**Looking through crystals of the Cu3Au type that contain nickel for a set elastic constant C12**

Here are 13 crystals of the Cu3Au type that contain nickel. We want one whose elastic constant C12 comes to 147.5 GPa, within 5.0 GPa. Candidates are calculated one after another with PBEsol in the unnamed code. Each candidate's formation energy is already known from past calculations. The table gathers them in one place.

```
candidate  formation energy (eV/atom)
NiPd3                          0.0372
TiNi3                         -0.4992
Zn3Ni                         -0.1691
AlNi3                         -0.4451
Cd3Ni                          0.0643
FeNi3                         -0.0824
MnNi3                         -0.0884
Ni3Pt                         -0.0630
NiW3                           0.1667
NiMo3                          0.0947
Ni3Pd                          0.0376
Be3Ni                         -0.2738
NiPt3                         -0.0588
```

Earlier results for crystals of the Cu3Au type that contain nickel show a pattern. Those with a higher formation energy mostly have a higher elastic constant C12. That helps steer the search.

The first calculation is for NiMo3. It yields 237.8 GPa. The result is too high. The next pick is Be3Ni, with a lower formation energy of -0.2738 eV/atom. It returns 144.8 GPa. The result falls within the tolerance. This is the crystal the search set out to find.